# Adjusting share of Cd replaced by Zn to reach a set longitudinal speed of sound in CdS (zinc blende)

The aim was to find the share of Cd replaced by Zn at which the longitudinal speed of sound of CdS (zinc blende) reached 4.7 km/s, within 0.1 km/s. Calculations with PBEsol in VASP were used to answer this. Only the settings 0, 25, 50, 75 and 100 % were available for the runs.

At 25 %, the first run gave 4.4 km/s. Being too low, the first result alone did not indicate which way to move. A second run at 0 % gave 4.2 km/s. The previous step moved away from the target, so the search turned to 50 %, on the other side. This gave 4.7 km/s. The tolerance was met at this point, and the search ended.